### Finding the biaxial strain in the (001) plane that gives CsSnI2Br (P4/mmm) the volume per atom we want

To find the biaxial strain in the (001) plane at which the volume per atom of CsSnI2Br (P4/mmm) comes to 44.30 Å³ (within 0.10 Å³), I did a series of PET-OMAD-S calculations with UPET. For the setting itself, the options are limited to -1.5, -0.75, 0, +0.75 and +1.5 %.

I started at 0 %, which gave 43.19 Å³.

With the current value too low, and given that stretching a crystal usually gives it more volume, the sensible next step was +0.75 %. It produced 43.77 Å³.

From a linear estimate through the last two runs, the target should be at about +1.44 %. At +1.5 %, the nearest available setting, the result was 44.35 Å³.

That was close enough, so the search ended after three runs.